### The biaxial strain in the (0001) plane needed for a target effective hole mass in WSeS (P6_3mc)

We want the biaxial strain in the (0001) plane at which WSeS (P6_3mc) has an effective hole mass of 0.668 mₑ, to within 0.008 mₑ. To find it we run r2SCAN in GPAW at several settings. Before these calculations, all structures had been relaxed with PBE+D3(BJ). The setup allows runs at -2, -1, 0, +1 and +2 % and at nothing in between.

We start at +2 % and get 0.606 mₑ. The first run sat at one end of the available range and came out too low, so only settings on one side remain. The next run uses +1 % and gives 0.637 mₑ.

A straight line through the last two runs reaches the target at about 0.0 %. The nearest setting we can use is 0 %, and it gives 0.673 mₑ. That is within the tolerance, so the search ends here.